At which share of In replaced by Al does the transverse speed of sound of In4SbAsP2 (Pmm2) come to 2.98 km/s? The tolerance is 0.06 km/s. To answer this, I ran PET-MAD-S 1.6+D3(BJ) calculations in UPET 0.3.1. Results can be computed for 0, 25, 50, 75 and 100 %, but not for any other setting.

The search begins at 0 %. Here the result is 2.20 km/s. The first result, taken at the outermost setting, was under the target. The search can only move one way from there, so 50 % followed, giving 2.66 km/s.

A linear estimate from the last two runs puts the target near 85 %. The closest setting I can use is 75 %. The result there is 2.98 km/s. The result matches 2.98 km/s within the tolerance. So the search stops after three runs.

The next table summarizes the runs. Each row is one run, in the order it was made.

```
share replaced (%),transverse speed of sound (km/s)
0,2.20
50,2.66
75,2.98
```